Finding the strain along [11-20] under uniaxial stress that gives AlGa2InS6 (R3) the volume per atom I want

Which strain along [11-20] under uniaxial stress brings the volume per atom of AlGa2InS6 (R3) to 18.394 Å³, within 0.010 Å³, can be answered with LDA calculations in VASP, and that is what was done here. Keep in mind that the available settings are limited to -1.5, 0, +1.5 and +3 %.

Starting at 0 %, the calculation yields 18.301 Å³.
At this point the result is too low. We know that stretching a crystal usually gives it more volume, so the search moves to +1.5 %, and that run gives 18.395 Å³.
That falls within the tolerance, so no further runs are needed.